Picking a crystal with a set band gap from crystals of space group I-42d

Calculations with PBEsol, run in SIESTA 5.4.2, are made one candidate at a time to find which of 12 crystals of space group I-42d reaches a band gap of 1.17 eV, within 0.08 eV. The structures used here come from an earlier relaxation with PBE. Each candidate is listed here with its mean atomic mass, which needs no new calculation.

\begin{tabular}{lr}
\hline
candidate & mean atomic mass (u) \\
\hline
TiSi2N4 & 22.9 \\
Ge2SnN4 & 45.7 \\
Si2PbN4 & 45.6 \\
AlCuS2 & 38.7 \\
HfSi2N4 & 41.5 \\
Zn2SiO4 & 31.8 \\
ZrSi2N4 & 29.1 \\
AlCuSe2 & 62.1 \\
MgSnP2 & 51.2 \\
InCuSe2 & 84.1 \\
MgGeP2 & 39.7 \\
ScCuSe2 & 66.6 \\
\hline
\end{tabular}

For crystals of space group I-42d, earlier results suggest that the mean atomic mass and the band gap tend to move in opposite directions. Candidates with a higher mean atomic mass are therefore expected to have a smaller band gap. We start with TiSi2N4, which gives 2.01 eV. The result lies above the target. The next candidate therefore has a higher mean atomic mass: AlCuS2, at 38.7 u, which gives 1.90 eV. To bring the value down, the search moves to a higher mean atomic mass. With 51.2 u, MgSnP2 is chosen, and it gives 1.20 eV. The result is close enough to 1.17 eV, so this crystal is the one the search was looking for.